This entry searches for the pressure at which the density of SiPbSb2 (R3m) is 6.840 g/cm³, allowing 0.060 g/cm³. rev-vdW-DF2 calculations in VASP supply the values. For reference, the settings that can be run are 0, 1, 2 and 4 GPa. Values in between cannot be computed directly.

The first run, at 0 GPa, gives 5.660 g/cm³. So far the result is too low. It is known that pressure raises the density. That points to 1 GPa as the next setting, and it gives 6.662 g/cm³.

Closer, but not there yet. I continue to 4 GPa and get 7.105 g/cm³. A straight line through the last two runs reaches the target at about 2.2 GPa. The nearest available setting is 2 GPa, which gives 6.813 g/cm³. The target of 6.840 g/cm³ is now met within the tolerance, so the search ends after four runs.

The table below lists all runs described above, in the order in which they were made.

```
pressure (GPa)  density (g/cm³)
0                         5.660
1                         6.662
4                         7.105
2                         6.813
```